Volume per atom of Mg3Cu5 (C222) as a function of strain along [001] under uniaxial stress

At what strain along [001] under uniaxial stress does the volume per atom of Mg3Cu5 (C222) come to 13.92 Å³, within 0.01 Å³? To answer this, we carried out PBEsol calculations with VASP. Runs could be performed only at -2, -1, 0, +1 and +2 %.

A first run at 0 % gives 13.88 Å³. At this point the value is too low. It is known that stretching a crystal usually gives it more volume. Following this, we chose +2 %, which gives 13.96 Å³. The linear estimate based on the last two runs is about +1.0 %. At +1 %, the nearest setting available, the result is 13.92 Å³. This is within the tolerance, so the search is complete.

All of the runs described in this section are summarized below, in the sequence in which they were performed.

| strain (%) | volume per atom (Å³) |
|---|---|
| 0 | 13.88 |
| 2 | 13.96 |
| 1 | 13.92 |